In this exercise we ask at which shear strain between [001] and [110] the mean nearest-neighbour distance of Ca3SnO (Pm-3m) reaches 2.5946 Å, within 0.0008 Å. We answer the question with PBEsol calculations in CP2K. For this task, the runs have been set up at 0, +2.25, +4.5 and +6.75 % and at no other settings.

Our first run is at 0 %, and it comes out at 2.6048 Å.

Since the first run already sat at an end of the range and came out too high, the search can only move the other way. +4.5 % gives 2.5943 Å.

The result is within the accepted tolerance, so we can stop.

For an exact value of 2.5946 Å, interpolation between the runs gives a setting of about +4.37 %.